This entry records the search for the biaxial strain in the (100) plane at which the mean nearest-neighbour distance of SrTi2PbO6 (Pmm2) reaches 2.021 Å, within 0.001 Å. Each run is a PBEsol calculation performed in VASP 6.6.1. Calculations are available only at the following settings: 0, +0.8, +1.6 and +2.4 %.

At +0.8 %, the initial calculation yields 2.025 Å.

The result lies above the target. To establish the direction of the trend, a second run is performed at 0 %, with the result 2.028 Å.

Linear estimation from the two latest results suggests a setting of about +1.87 %. The nearest one available, +1.6 %, returns 2.022 Å.

This value meets the target of 2.021 Å within the tolerance, which concludes the search.